Calculations with r2SCAN in GPAW 26.7.0 are used to find the biaxial strain in the (001) plane at which the band gap of LiCl (rock salt) equals 7.326 eV within 0.020 eV. The choice is limited to -2, -1, 0, +1 and +2 %, since calculations are possible at these settings and at no others.

Starting at 0 %, the result is 7.274 eV.

That lies below the target. To find the direction, a second run is made at -1 %, and it gives 7.330 eV. Since the result is within the tolerance, the search ends.